Search among crystals that contain tin for a crystal with the wanted band gap

This search looks for a crystal with a band gap of 4.0 eV, within 0.1 eV, among 13 crystals that contain tin. Each candidate in turn gets a PBE0@PBE calculation in GPAW 26.7.0. Before these calculations, we relax all crystal structures with PBEsol.

We already know the mean atomic mass of each candidate. The values follow.

| candidate | mean atomic mass (u) |
|---|---|
| HfSi2Ge2Sn3O16 (C2) | 41.3 |
| ZnSnO3 (R-3) | 46.4 |
| CdSnO3 (R-3) | 55.8 |
| CdSnO3 (C2/m) | 55.8 |
| HfSn3O8 (Pmmm) | 55.2 |
| Si2SnC3 (Cmc2_1) | 35.2 |
| SiGeSn2O8 (Pmmm) | 38.8 |
| HfSi2SnO8 (Imm2) | 40.1 |
| Si3SnO8 (Pmmm) | 27.6 |
| BaZr2SnO6 (Pmm2) | 53.4 |
| Ge2SnTe2Se (P3m1) | 99.7 |
| GeSnO4 (I4_1md) | 42.6 |
| HfSn3O8 (P-4m2) | 55.2 |

Earlier results for crystals that contain tin show that those with a higher mean atomic mass mostly have a smaller band gap. This guides the choice of the next candidate.

We start with GeSnO4, which gives 3.6 eV. Since the value is too low, the next choice is Si2SnC3, with a lower mean atomic mass of 35.2 u. The calculation returns 4.1 eV. This crystal matches the target of 4.0 eV, so no further candidate is needed.